We want to know at which biaxial strain in the (0001) plane the density of Cd2TeSe (P3m1) comes to 5.31 g/cm³, allowing 0.01 g/cm³ either way. PBE calculations in Quantum ESPRESSO will tell us. You can only run the calculation at the following settings: 0, +0.8, +1.6 and +2.4 %.

Our first run is at +0.8 %. The result is 5.36 g/cm³. So far the value is too high. Since stretching a crystal usually lowers its density, the next run uses +1.6 %, which gives 5.31 g/cm³. We are within the tolerance now, so the search stops here after two runs.